To find the biaxial strain in the (001) plane at which the density of Cs2SnCl6 (Fm-3m) comes to 3.666 g/cm³, give or take 0.006 g/cm³, I did a series of PBEsol runs in Quantum ESPRESSO. Runs are possible at -3, -2, -1 and 0 % and at no other settings.

Starting at 0 %, I get 3.586 g/cm³. The result so far is too low. Since stretching a crystal usually lowers its density, I moved to -1 %, which gives 3.621 g/cm³. The linear estimate from the last two points is about -2.3 %. I ran the closest available setting, -2 %, and got 3.663 g/cm³. The target of 3.666 g/cm³ is met within the tolerance, and the search stops.